The aim is to find the biaxial strain in the (001) plane at which WMoO6 (P4cc) has a band gap of 0.890 eV, to within 0.009 eV. The runs use PBEsol in the unnamed code. Calculations can be done at -2.4, -1.6, -0.8 and 0 % and at no other setting.

The search begins at 0 %, with a result of 0.810 eV. We started at the end of the range, and the result came out too low. That leaves settings on one side only. Next is -1.6 %, which gives 0.948 eV. A linear estimate from the last two points puts the target near -0.93 %. We run the closest available setting, -0.8 %, and get 0.888 eV. That is within the tolerance, so the search stops here.